# Net spin moment per atom of TaCrN2 (P4/mmm) as a function of biaxial strain in the (001) plane

We search for the biaxial strain in the (001) plane that brings the net spin moment per atom of TaCrN2 (P4/mmm) to 0.643 μB within 0.006 μB, using PBEsol in GPAW 26.7.0. We can run calculations only at 0, +1.5, +3 and +4.5 %.

Starting at +4.5 %, the result is 0.662 μB. The search opens at the extreme end of the range, and the result there is too high. That leaves settings on one side only. We run +3 % next and obtain 0.631 μB. The available settings do not include one that hits the target. Settings +3 % and +4.5 % are adjacent and their results enclose 0.643 μB, but both miss the tolerance. Setting +3 % gives the closer value, 0.631 μB. A straight line through the two results crosses the target at about +3.6 %.